Determination of the biaxial strain in the (10-10) plane at which TaNbMoP3 (R3) attains a specified in-plane stress

The question considered is which biaxial strain in the (10-10) plane brings the in-plane stress of TaNbMoP3 (R3) to -3.61 GPa, with a tolerance of 0.50 GPa. It is answered by SevenNet-0 calculations in SevenNet. Calculations are available only at the following settings: -1.6, -0.8, +0.8 and +1.6 %.

The first run, at -0.8 %, gives -2.37 GPa. As more stretching needs more tensile stress, and the value obtained so far was too high, the search continued with -1.6 %. The result was -4.76 GPa. Between the adjacent settings -1.6 % and -0.8 % the result passes -3.61 GPa, but neither setting gives a value within the tolerance. The best available is -1.6 %, which gives -4.76 GPa. Interpolating linearly between the two suggests that the target would be reached near -1.22 %.